There are 12 crystals that contain aluminium to choose from. The aim is a formation energy of −0.583 eV/atom, within 0.100 eV/atom. Candidates are calculated one after the other with rSCAN in VASP 6.6.1.

We know the mean atomic mass of each candidate in advance. The table shows these values.

\begin{tabular}{lr}
\hline
candidate & mean atomic mass (u) \\
\hline
Al3Pb (Cu3Au type) & 72 \\
LaAlO3 (P3m1) & 43 \\
AlInSbAs (P3m1) & 85 \\
Li2AlFeO4 (Pmn2\_1) & 20 \\
AlGaPN (Pmm2) & 35 \\
AlGaInAs3 (P3m1) & 73 \\
ScAlIn2N4 (Pm) & 45 \\
KAlSnO4 (P31c) & 36 \\
Al4SbAsP2 (P-42m) & 46 \\
Al5W (P6\_322) & 53 \\
AlIn2Sb2N (I-4m2) & 86 \\
AlGaSbAs (P3m1) & 73 \\
\hline
\end{tabular}

Earlier results for crystals that contain aluminium help here. In them, mean atomic mass and formation energy mostly increase together. The choice of candidate follows from this. The search begins with AlIn2Sb2N, which gives 0.053 eV/atom. This is above the target. A lower mean atomic mass should help. AlGaInAs3 has a mean atomic mass of 73 u, and its result is −0.468 eV/atom. By a straight line through the last two results, the target lies near a mean atomic mass of 70 u. We take Al3Pb, whose mean atomic mass of 72 u is closest among those left. It gives 0.368 eV/atom. Against the rule of thumb, Al3Pb moved the value away from the target. The mean atomic mass is therefore not the only thing that matters. The search proceeds. Since the result is too high, the next candidate has a lower mean atomic mass. It is Al5W, whose mean atomic mass is 53 u. The calculation gives −0.189 eV/atom. A linear estimate from the last two results points to a mean atomic mass of about 40 u. The closest remaining candidate is LaAlO3, with 43 u. Its result is −3.049 eV/atom. Drawing a straight line through the two latest results gives a mean atomic mass of about 52 u. The nearest candidate left is Al4SbAsP2, with a mean atomic mass of 46 u. Its result is −0.553 eV/atom. This crystal meets the target within the tolerance. No further candidates are needed.